Searching films that contain gallium for the desired minimum direct gap

The aim here is to find which of 12 films that contain gallium has a minimum direct gap of 1.94 eV within 0.04 eV, calculating the minimum direct gap with r2SCAN in VASP for one candidate at a time. The table below lists the mean nearest-neighbour distance of each candidate, as known from earlier calculations.

```
candidate          crystal structure    film  mean nearest-neighbour distance (Å)
GaIn4As5(11-20)                  R3m   6.4 Å                                2.575
AlGa4Sb5(100)                   Imm2   6.5 Å                                2.653
Ga5As2P3(100)                     C2  13.1 Å                                2.405
AlGa2Sb3(100)                   Imm2   4.3 Å                                2.608
GaInO3(11-20)                    R3c   7.9 Å                                1.940
Ga2In3As5(11-20)                 R3m   6.3 Å                                2.518
Ga3AlAs4(11-20)                 P3m1   8.0 Å                                2.422
GaIn2AsP2(010)                  Imm2  12.3 Å                                2.442
Ga2InAs3(010)                   Imm2  18.7 Å                                2.474
AlGaSbAs(11-20)                  R3m   4.2 Å                                2.453
Ga3In2As4P(11-20)                R3m   8.2 Å                                2.446
Ga5As4P(100)                    Imm2   7.9 Å                                2.394
```

The choice of candidates was guided by a trend seen earlier for films that contain gallium: where the mean nearest-neighbour distance is larger, the minimum direct gap is mostly smaller.

The first calculation, for Ga5As2P3(100), gives a minimum direct gap of 1.41 eV. To raise the value, the search moves to a smaller mean nearest-neighbour distance and takes Ga5As4P(100) (2.394 Å), which gives 1.35 eV. The result for Ga5As4P(100) moved away from the target, against the rule of thumb, so the mean nearest-neighbour distance is evidently not all that counts. The search goes on. Since the result lies below the target, the next candidate has a smaller mean nearest-neighbour distance. It is GaInO3(11-20), at 1.940 Å, and it gives 1.92 eV. This is the crystal that was sought, and the search ends here.